**Finding the pressure at which Ti2N (I4_1/amd) reaches a target lattice parameter c**

We look for the pressure at which Ti2N (I4_1/amd) has a lattice parameter c of 8.7547 Å. A difference of 0.0100 Å is allowed. The runs use PBE in CP2K. The available settings are 0, 2.5, 5 and 7.5 GPa. Runs at any other setting are not possible.

The first setting is 5 GPa. It gives 8.7720 Å. From physics we know that pressure usually shortens the lattice parameters. The current value is too high, so we move to 7.5 GPa. The result is 8.7226 Å. No setting meets the target. The target of 8.7547 Å lies between the results for 5 GPa and 7.5 GPa, which are neighbours. Neither result is within the tolerance. The closest is 5 GPa, with 8.7720 Å. A straight line between the two results reaches 8.7547 Å at about 5.9 GPa.